Crystals of space group P3m1 that contain tin screened for formation energy

Which of 17 crystals of space group P3m1 that contain tin has a formation energy of -0.61 eV/atom, within 0.07 eV/atom? The formation energy is calculated with PET-MAD-S 1.6 in UPET 0.3.1, one candidate at a time.

Values of mean nearest-neighbour distance from earlier calculations are available for all candidates and are shown in the following table.

```
candidate,mean nearest-neighbour distance (Å)
Ge7SnC4,2.0841
SnC,2.1850
InCu2Pd2SnBi2,2.6739
Si3GeSn2,2.4397
Sr4AlIn3Sn4,3.0380
Si3Sn4C,2.4355
Si5Ge6Sn,2.4239
SiGeSn2,2.5826
GeSnPb2C2,2.3367
Si7Ge2Sn7,2.5324
Si3Sn,2.4221
Si6SnPb9,2.7281
K2Sn2SbP,2.9850
InAg2Sn,2.9805
SiSnPb,2.6978
SnC5,1.6598
SnPb5TeSe5,3.0969
```

Within crystals of space group P3m1 that contain tin, earlier results link a larger mean nearest-neighbour distance to a lower formation energy in most cases. Candidates are chosen with this in mind.

First, SnC5 is calculated. Its formation energy is 1.22 eV/atom. The result exceeds the target. Moving to a larger mean nearest-neighbour distance, we take InAg2Sn (2.9805 Å), which gives 0.11 eV/atom. To bring the value down, SnPb5TeSe5 is chosen for its larger mean nearest-neighbour distance of 3.0969 Å. It yields -0.61 eV/atom. This value matches the target of -0.61 eV/atom within the tolerance, so the search ends with this crystal.